The aim here is to find the biaxial strain in the (0001) plane at which Si3Ge3N8 (P-6) has a density of 4.31 g/cm³, to within 0.01 g/cm³, using PET-OMat-S+D3(BJ) in UPET. Runs are only possible at the following settings: -1.5, -0.75, 0, +0.75 and +1.5 %.

We start at +1.5 %, which gives 4.20 g/cm³. It is well established that stretching a crystal usually lowers its density. With the current value too low, the sensible next choice is +0.75 %, and it yields 4.25 g/cm³. From a linear estimate based on the last two runs, the target lies at about -0.15 %. Running at 0 %, the nearest available setting, yields 4.31 g/cm³. Since this lies within the tolerance, no further runs are needed.

Here are all of the runs from this part, in the order in which they were made.

| strain (%) | density (g/cm³) |
|---|---|
| 1.5 | 4.20 |
| 0.75 | 4.25 |
| 0 | 4.31 |